**Tuning the minimum direct gap of CdSe (zinc blende) through the thickness of a film with (110) faces**

Which thickness of a film with (110) faces brings the minimum direct gap of CdSe (zinc blende) to 2.7 eV, give or take 0.1 eV? Runs with GLLB-SC in GPAW 26.7.0 settle it. All geometries had first been relaxed with PBE, a different method from the one used here. The available runs cover 6.6, 8.8, 11 and 13.2 Å and nothing in between.

Starting from 8.8 Å, the calculation gives 2.5 eV. The result lies below the target, and one run cannot tell whether to raise or lower the setting. A second run at 6.6 Å probes this and gives 2.7 eV. This result falls inside the tolerance, and the search stops here.